The shear modulus as a search criterion across crystals of space group Cmmm that contain aluminium

We search 10 crystals of space group Cmmm that contain aluminium for a shear modulus of 58 GPa. The tolerance is 2 GPa. Candidates are calculated one after the other with PET-MAD-S 1.6 in UPET.

The table lists the formation energy of each candidate, taken from earlier calculations.

| candidate | formation energy (eV/atom) |
|---|---|
| V5Al | -0.12 |
| TiAl6W | -0.35 |
| TiTaAl6 | -0.41 |
| Al5Cu | -0.04 |
| Al6Cu2Ru | -0.25 |
| TiAl5Ru6 | -0.75 |
| Al2CuRu | -0.60 |
| Al7Ru | -0.21 |
| TiNbAl6 | -0.45 |
| Al7Ag | 0.00 |

Among crystals of space group Cmmm that contain aluminium, those with a higher formation energy mostly have a lower shear modulus, according to earlier results. The search uses this trend.

First, TiNbAl6: the shear modulus is 94 GPa. This is too high, so a crystal with a higher formation energy is next: V5Al, with -0.12 eV/atom. It gives 57 GPa. This crystal is the one sought, and the search stops.